PBEsol calculations in VASP are used to find the pressure that gives Si3Ge2SnC2 (Amm2) a lattice parameter a of 3.784 Å. A result within 0.003 Å counts as a match. No setting other than 0, 1.5, 3 and 6 GPa is open for a run.

The first run, at 0 GPa, gives 3.797 Å. The value so far is too high. It is known that pressure usually shortens the lattice parameters. The next setting is therefore 3 GPa. It gives 3.768 Å. The last two points, joined by a straight line, meet the target at about 1.3 GPa. The closest setting on offer is 1.5 GPa. There the value is 3.783 Å. That is within the allowed distance from 3.784 Å. The search is complete.